Dependence of the density of Si4Ge5Sn (I-4m2) on biaxial strain in the (001) plane

The aim is the biaxial strain in the (001) plane that brings the density of Si4Ge5Sn (I-4m2) to 4.398 g/cm³ within 0.010 g/cm³. The calculations use PBEsol in VASP 6.6.1. Calculations are available only at -3.6, -2.4, -1.2 and 0 %.

A first run at 0 % returns 4.330 g/cm³. The value so far is too low. Since stretching a crystal usually lowers its density, the next run used -2.4 %, which gave 4.460 g/cm³. From the last two runs, a linear estimate puts the target at about -1.3 %. The closest available setting is -1.2 %, which gives 4.394 g/cm³. This result lies within the tolerance, which ends the search after three runs.